The task is to pick, from 12 crystals that contain tungsten, a crystal whose band gap is 2.837 eV, within 0.100 eV. The band gap is computed with HSE03 in the unnamed plane-wave code, one candidate after another. All structures used here come from an earlier relaxation with PBE.

Here is the mean atomic mass of every candidate, which is already available.

```
candidate	mean atomic mass (u)
HfWO4 (Pmn2_1)	71.05
HfW3O8 (C2/m)	71.50
HfWO5 (I4mm)	63.19
W2MoO9 (Cmmm)	50.64
WS3 (P6/mmm)	70.00
Cs2WCl6 (Fm-3m)	73.60
HfWO5 (Pmn2_1)	63.19
Ca2CrWO8 (I-4m2)	37.00
TiWO5 (Pmn2_1)	44.53
TaW2MoCN3 (P3m1)	87.33
WO3 (P6/mmm)	57.96
WSiO5 (I4mm)	41.70
```

To choose the next candidate, it helps that for crystals that contain tungsten a higher mean atomic mass has mostly gone with a smaller band gap in earlier results.

Starting with TaW2MoCN3, the calculated band gap is 0.000 eV.

That falls short, so the next candidate is WO3, with a lower mean atomic mass of 57.96 u. Its result is 1.455 eV.

Since the result is too low, I moved to a crystal with a lower mean atomic mass, namely WSiO5 (41.70 u), which gives 2.785 eV.

This crystal matches the target within tolerance, which ends the search.